For Al2Ga2SiO8 (C2/m), the band gap is to be brought to 3.344 eV, within 0.020 eV, by choice of biaxial strain in the (001) plane. Each run is a calculation with PBE in VASP. The set of settings for which results can be obtained is limited to -1.6, -0.8, 0, +0.8 and +1.6 %.

The search begins at -0.8 %, where the value is 3.258 eV.

Too low. To find the direction, a second run follows at +0.8 %, with the result 3.056 eV.

From the last two runs, a straight line puts the target near -1.48 %. Taking the closest setting, -1.6 %, gives 3.348 eV.

The result lies within the tolerance, and the search stops here, after three runs.